# Pressure as a control of the mean nearest-neighbour distance in La2YAl3O9 (Cmmm)

Using PBEsol in VASP 6.6.1, we search for the pressure at which La2YAl3O9 (Cmmm) has a mean nearest-neighbour distance of 2.008 Å, to within 0.002 Å. Calculations are available only at 0, 3, 6 and 12 GPa.

At 0 GPa, the first calculation yields 2.016 Å.

The value so far is too high. Since pressure usually brings the atoms closer together, the next run used 3 GPa, which gave 2.007 Å. This result lies within the tolerance, which ends the search after two runs.